The question addressed here is which of 10 crystals that contain chlorine has a volume per atom of 23.8 Å³, within 0.3 Å³. The volume per atom is calculated with GFN1-xTB in tblite, one candidate at a time.

For all candidates, the mean atomic mass is available beforehand. The values are as follows.

```
candidate	mean atomic mass (u)
Ag5AuCl6 (R3)	79.1
Cu3BrCl2 (Immm)	56.9
CuCl (wurtzite)	49.5
NaAg3Cl4 (P-43m)	61.1
CuAgCl2 (R3m)	60.6
Ag2Cl3 (R-3c)	64.4
Ag2BrCl (P3m1)	82.8
Cu2BrCl (Cm)	60.6
CdAg6Cl8 (Fm-3m)	69.5
Ag2ICl (R-3m)	94.5
```

For crystals that contain chlorine, earlier results indicate that the volume per atom is mostly larger where the mean atomic mass is higher. The choice of the next candidate follows this.

For Ag2BrCl, the first candidate, the calculated volume per atom is 29.6 Å³. With the value too high, CuAgCl2 is chosen next for its lower mean atomic mass of 60.6 u. Its result is 23.7 Å³. CuAgCl2 meets the target with 23.7 Å³, after two runs.